Here we look for a biaxial strain in the (11-20) plane that brings the minimum optical phonon frequency of Re (hcp) to 120 cm⁻¹. The tolerance is 1 cm⁻¹. The runs use EAM in LAMMPS. Only a fixed set of settings can be run: 0, +1, +2 and +3 %.

The first run, at +3 %, gives 117 cm⁻¹. The first run sat at one end of the settings, and the value was too low. There is nowhere to go but the other way. So the next run uses +1 %, which gives 123 cm⁻¹. A straight line through the last two runs reaches the target at about +2.0 %. The nearest available setting is +2 %. It gives 120 cm⁻¹. That falls within the tolerance. We are done after three runs.